The aim is a density of states near the Fermi level of 0.825 states/eV per atom, within 0.020 states/eV per atom, among 11 crystals that contain rhodium. Each candidate gets its own PBEsol calculation in GPAW 26.7.0.

Earlier calculations already give the volume per atom of every candidate, listed below.

```
candidate  structure  volume per atom (Å³)
Al5NiRh2        Pmm2                 13.93
Rh4SiAs         R-3m                 14.87
CaRh2O6        P-31m                 12.46
CaRh2Si2      I4/mmm                 16.45
RhWS2O2         Cmmm                 14.13
PtRhRu2         P4mm                 13.81
AlCuAgRh       F-43m                 14.02
TiAlRh2       P4/mmm                 14.00
AlRh            P3m1                 14.35
Fe2CoRh      Heusler                 12.19
CrRhS2O2        Cmmm                 13.10
```

For crystals that contain rhodium, past results show a larger volume per atom usually together with a lower density of states near the Fermi level. Candidates are picked accordingly.

A first calculation on Rh4SiAs returns 0.524 states/eV per atom. With the value too low, CrRhS2O2 comes next for its smaller volume per atom of 13.10 Å³, and it gives 0.509 states/eV per atom. Moving on, since the result for CrRhS2O2 went away from the target and does not fit the tendency. The volume per atom does not settle everything. With the value too low, Fe2CoRh comes next for its smaller volume per atom of 12.19 Å³, and it gives 0.897 states/eV per atom. A linear estimate from the last two results places the target near a volume per atom of 12.36 Å³. The closest remaining candidate is CaRh2O6 (12.46 Å³), which gives 0.823 states/eV per atom. Close enough to 0.825 states/eV per atom. This crystal is the one, found after four runs.